## A search among films that contain phosphorus for a chosen ionisation energy

Among 15 films that contain phosphorus, I wanted to find one with an ionisation energy of 8.28 eV, allowing 0.10 eV. Rather than calculating all of them, I computed the ionisation energy with HSE06@PBE in GPAW for one candidate after another. The geometries come from an earlier relaxation with PBEsol. Earlier calculations provide the band gap of every candidate, and I collect them here.

```
candidate         crystal structure                     film  band gap (eV)
AlGa2In3P6(100)                  C2                   18.0 Å           1.86
LiZnPS4(100)                    I-4                    5.7 Å           3.88
LiZnP(110)                        –   8 Å, Li at the surface           2.04
AgPS3(010)                     C2/m                   13.5 Å           2.60
AlP(11-20)                 wurtzite                    5.8 Å           2.03
BaSrPI(11-20)                   R3m                    6.9 Å           1.40
BiPO4(001)                     Cmcm                    7.2 Å           5.57
GaInP2(11-20)                  P3m1                    4.0 Å           2.60
Ag3PS4(100)                  Pmn2_1                    3.8 Å           2.95
In5Sb2P3(110)                     –  10 Å, Sb at the surface           0.81
GaBP2(11-20)                   P3m1                    3.5 Å           1.98
Ga2AsP(11-20)                  P3m1                    5.9 Å           1.52
Cd4BiPCl2(11-20)                  –   9 Å, Bi at the surface           1.35
Al3As2P(010)                     Cc                   17.9 Å           1.62
Sr2InPO6(110)                 Fm-3m                    8.2 Å           1.73
```

My choice is guided by earlier results for films that contain phosphorus, in which those with a larger band gap mostly also show a higher ionisation energy. The search starts with LiZnP(110). Its ionisation energy is 4.55 eV. The result is below the target. Moving to a larger band gap, I took BiPO4(001), at 5.57 eV, which gives 8.30 eV. The search is over: this is the crystal that meets the target of 8.28 eV.